The target is a formation energy of −0.361 eV/atom, with a tolerance of 0.040 eV/atom, among 16 crystals that contain tungsten. Each candidate is calculated in turn with PBE in VASP.

For each candidate, the volume per atom is already known from earlier calculations:

```
candidate     structure  volume per atom (Å³)
HfWSi4Sn2O16      P-4m2                 11.01
Ta2CuW           P4/mmm                 16.19
Ta3V8W              R3m                 14.91
Fe3W3Ge2           Pmmm                 13.99
PtIrWMo            Pmm2                 15.24
Mn22WB6           F-43m                 10.09
PtW                Pmma                 15.54
VWN2               Imm2                  9.53
TaW2Si6            C222                 13.95
Ta7WCN5            Amm2                 11.94
NbW2Mo3            Cmm2                 16.25
Ta2WN3            P-62m                 11.39
WMo2N3             C2/m                 10.13
NbW7              Im-3m                 16.34
WMoSi2Ge2          Cmm2                 14.52
TaW2CN2            P3m1                 10.66
```

For crystals that contain tungsten, earlier results suggest that the formation energy is mostly higher where the volume per atom is larger. Candidates are chosen with this in mind.

For HfWSi4Sn2O16, the first candidate, the result is −2.324 eV/atom. Since the value is below the target, a candidate with a larger volume per atom is chosen: NbW7, at 16.34 Å³. Its result is −0.040 eV/atom. By a linear estimate from the last two results, the target corresponds to a volume per atom of about 15.59 Å³. Among those left, PtW is nearest with 15.54 Å³. It gives −0.241 eV/atom. The last two results, joined by a straight line, point to a volume per atom near 15.06 Å³. Next is Ta3V8W, whose volume per atom of 14.91 Å³ is the closest remaining. The result is −0.113 eV/atom. The result for Ta3V8W moved away from the target, against the rule of thumb, so volume per atom is not all that counts. The search goes on. With the result too high, TaW2Si6 follows, having a smaller volume per atom of 13.95 Å³. It gives −0.335 eV/atom. Here the search is complete. This is the crystal that matches −0.361 eV/atom.